Task: find the biaxial strain in the (0001) plane at which the density of VSn2Te3Se3 (P3m1) reaches 6.432 g/cm³, within 0.009 g/cm³. Calculations with PBE+D3(BJ) in VASP answer this. At -1.6, -0.8, 0, +0.8 and +1.6 % a run is possible, and at no other setting.

Run one: +0.8 %, giving 6.484 g/cm³. Because stretching a crystal usually lowers its density, a value that is too high calls for a move toward +1.6 %. There the result is 6.436 g/cm³. Close enough to 6.432 g/cm³. The search stops after two runs.